Control of the band gap of GaIn3O6 (Pm) by strain along [100] under uniaxial stress

The question was at which strain along [100] under uniaxial stress the band gap of GaIn3O6 (Pm) comes to 0.785 eV, within 0.005 eV. We answered it with optB88-vdW calculations in SIESTA 5.4.2. All structures were first relaxed with PBEsol, a method other than the one used here. Calculations are available only at 0, +1, +2 and +3 %.

At +1 %, the first calculation gave 0.849 eV. The value was too high, but one run cannot show the direction. We therefore ran a second calculation at 0 % and obtained 0.876 eV. The last two runs define a straight line that meets the target at roughly +3.4 %. The nearest setting we could use was +3 %, and it gave 0.783 eV. With 0.783 eV at +3 %, the target was reached.